Which of 9 crystals that contain sulfur has a minimum direct gap of 1.320 eV within 0.070 eV? To answer this, the minimum direct gap was calculated candidate by candidate using revTPSS in VASP. Atomic positions and cell parameters were taken from earlier relaxations with HSE06. Known values of the mean atomic mass for the candidates are as follows.

| candidate | structure | mean atomic mass (u) |
|---|---|---|
| ScCuS2 | R-3m | 43.16 |
| CuAgHgSiS4 | I-4 | 66.04 |
| YCuS2 | R-3m | 54.14 |
| CdSn5S6 | C2/m | 74.86 |
| ZnS | R3m | 48.72 |
| MgGeS3 | R-3 | 38.62 |
| CuInS2 | R-3m | 60.62 |
| GaCuS2 | R-3m | 49.35 |
| MgCuAgSiS4 | I-4 | 44.01 |

Within crystals that contain sulfur, earlier results link a higher mean atomic mass to a smaller minimum direct gap in most cases. The candidates were chosen on this basis.

The calculation for CuAgHgSiS4, taken first, yields 0.489 eV. To raise the result, a candidate with a lower mean atomic mass was selected: YCuS2, with 54.14 u. It gives 2.352 eV. From a straight line through the previous two results, the target corresponds to a mean atomic mass of about 60.73 u. CuInS2, at 60.62 u, is nearest among those left. Its result is 1.305 eV. The result matches the target of 1.320 eV within the tolerance, so this is the crystal sought.